Task for ScSbTe2Se (single layer): tune the biaxial strain in its plane until the minimum optical phonon frequency hits 47.1 cm⁻¹, within 0.7 cm⁻¹. All runs use r2SCAN in VASP. The setup allows runs at 0, +1, +2 and +4 % and at no other settings.

At 0 % the calculation returns 50.2 cm⁻¹.

At the extreme setting tried first, the value is too high, so only one direction is open. The next run takes +2 % and returns 46.7 cm⁻¹.

That lies close enough to 47.1 cm⁻¹, and the search ends after two runs.